## Which pressure gives Al10WMo (P312) the volume per atom we want?

Using PBE in CP2K, I look for the pressure at which the volume per atom of Al10WMo (P312) equals 14.9 Å³, within 0.1 Å³. For this exercise, runs are possible at 0, 4, 8, 12 and 16 GPa only.

I begin with 16 GPa, which yields 13.9 Å³. The value so far is too low. Since pressure lowers the volume per atom, I know which side to search on, and I try 8 GPa next. It gives 14.5 Å³. The linear estimate from the last two runs is about 2.7 GPa. I use 4 GPa, the nearest available setting, which gives 14.9 Å³. With 14.9 Å³ at 4 GPa, I have reached 14.9 Å³ within the tolerance, after three runs.